Among 10 crystals that contain nickel, we look for one whose maximum zone-centre phonon frequency without LO shift is 809 cm⁻¹, give or take 20 cm⁻¹, using r2SCAN+rVV10 in the unnamed code to calculate one candidate after another.

Earlier calculations give the volume per atom of each candidate, as listed below.

| candidate | volume per atom (Å³) |
|---|---|
| YNiBi (half-Heusler) | 22.1 |
| Rb2NiTe2 (Immm) | 33.1 |
| Fe2Ni (antifluorite) | 13.5 |
| NiB (Cmcm) | 7.8 |
| NiCu2Bi (Heusler) | 14.9 |
| NiO2 (P-3m1) | 9.6 |
| Ni2SeS (P-6m2) | 14.1 |
| NiCu2Pb (Heusler) | 14.2 |
| AlNiCu2 (Heusler) | 11.6 |
| Al3NiPt (P3m1) | 14.7 |

A pattern from earlier results for crystals that contain nickel helps here: those whose volume per atom is larger mostly have a maximum zone-centre phonon frequency without LO shift that is lower. First up is AlNiCu2, which gives 321 cm⁻¹. The value is below the target, so the next choice is NiB, with a smaller volume per atom of 7.8 Å³, and it gives 798 cm⁻¹. That matches the target of 809 cm⁻¹ within the tolerance, so the search ends with this crystal.